In this exercise, the volume per atom of 10 crystals that contain germanium is calculated one at a time with mBEEF in VASP until one comes within 0.600 Å³ of 18.427 Å³. Known in advance is the mean atomic mass of each candidate, as listed here:

```
candidate             mean atomic mass (u)
Si6Ge5C (P31m)                          45
AlNi4Ge3 (Im-3m)                        60
GeSn (Pmma)                             96
ZnGeO3 (R3c)                            37
Si7Ge (R3m)                             34
AuGe4 (Ccce)                            97
Ga2GeSe (I-42d)                         73
GeSb2Te2Se2 (R-3m)                     104
ZnGeSbP (I2_12_12_1)                    73
ZnGeP2 (I-42d)                          50
```

For crystals that contain germanium, the mean atomic mass and the volume per atom mostly rise together in earlier results, with a higher mean atomic mass going with a larger volume per atom. The choice below follows this.

First, Ga2GeSe is calculated, giving 23.863 Å³.

Since the result is too high, we pick a crystal with a lower mean atomic mass, namely ZnGeP2 (50 u), and get 19.974 Å³.

That is too high, so the next candidate should have a lower mean atomic mass: Si6Ge5C, with 45 u. It gives 18.778 Å³.

This crystal matches the target of 18.427 Å³ within the tolerance, so it is the one we were looking for.